The question is at which biaxial strain in the (001) plane the mean nearest-neighbour distance of AlInCu2S4 (I-4) reaches 2.3192 Å, within 0.0010 Å. I answered it with PET-OMat-S calculations in UPET. For reference, the setup only allows runs at -2, -1, 0, +1 and +2 %.

Starting at 0 %, the result is 2.3238 Å. The current value is too high, and stretching a crystal usually moves its atoms apart. That makes -2 % the sensible next step. It gave 2.3143 Å. The linear estimate from the last two runs is about -1.0 %. I used the nearest available setting, -1 %, and got 2.3189 Å. That's within the tolerance, so the search is done.